The question here is at which share of Pt replaced by Co the lattice parameter b of FeNiPt2 (Pmm2) reaches 4.00 Å, within 0.01 Å. I answered it with PET-OMat-S calculations in UPET 0.3.1. Keep in mind that we can run it at 0, 25, 50, 75 and 100 %, and at no other setting.

The first run, at 50 %, gave 4.19 Å. That is too high, and from one run alone it isn't clear which way to go, so the second run was at 100 %. It gave 4.00 Å. With 4.00 Å at 100 %, the target is met. In all, this took two runs.